At which biaxial strain in the (0001) plane does the volume per atom of GeO2 (P3_221) come to 14.66 Å³, within 0.04 Å³? We answer this with calculations using PET-OMat-S in UPET. We restrict the calculations to the settings -1.2, 0, +1.2 and +2.4 %, since the setup admits no others.

We begin with a run at 0 %. It gives 14.39 Å³. The current value is too low. Since stretching a crystal usually gives it more volume, the search moves to +1.2 %, which gives 14.65 Å³. With this result inside the tolerance around the target of 14.66 Å³, the search concludes after two runs.